Screening crystals that contain indium by mean nearest-neighbour distance

Which of 14 crystals that contain indium has a mean nearest-neighbour distance of 2.532 Å, within 0.040 Å? Each candidate is calculated in turn. The calculations use MACE-MPA-0 in MACE.

The table below gives the known mean atomic mass of each candidate.

| candidate | structure | mean atomic mass (u) |
|---|---|---|
| Li8AlGaIn4As2 | C2/m | 47.58 |
| ZrInCuBi | P4/nmm | 119.64 |
| InNi4Bi | P-6m2 | 93.10 |
| In2Si3O9 | P6_3/mcm | 32.71 |
| In4Cu7Au | P2/m | 91.76 |
| InBAsN | P3m1 | 53.64 |
| In2BiSb | P-4m2 | 140.09 |
| In2CdSe4 | I-4 | 93.99 |
| AlIn3As2N2 | P3m1 | 68.66 |
| AlGa2In2As5 | Imm2 | 77.07 |
| AlInO3 | cubic perovskite | 37.96 |
| In6As5P | Cm | 91.21 |
| InCu3S3 | R-3 | 57.38 |
| AlGaIn4Sb6 | Pm | 107.21 |

The candidates are crystals that contain indium. For such crystals that contain indium, earlier results link a higher mean atomic mass with a larger mean nearest-neighbour distance in most cases. The choice relies on this link. First candidate: In4Cu7Au. The calculation gives 2.684 Å. The result is above the target. So a crystal with a lower mean atomic mass comes next: AlGa2In2As5, at 77.07 u. It yields 2.535 Å. That is the crystal looked for. No further candidates are needed.